Using UPET with PET-OMAD-S, we look for the share of P replaced by Sb at which the volume per atom of B2PN (P3m1) comes to 9.53 Å³, to within 0.20 Å³. Runs are possible only at 0, 33.3, 66.7 and 100 %.

At 0 %, the first run gives 8.67 Å³. Too low: that was the outcome of the first run, made at the end of the available range. With the search now confined to one side, 66.7 % is tried next and gives 10.59 Å³. From the last two results, a straight line suggests roughly 30 %. The nearest choice is 33.3 %, which gives 9.56 Å³. The target of 9.53 Å³ is met within the tolerance, and the search is complete after three runs.

Run log, in chronological order:

```
share replaced (%),volume per atom (Å³)
0,8.67
66.7,10.59
33.3,9.56
```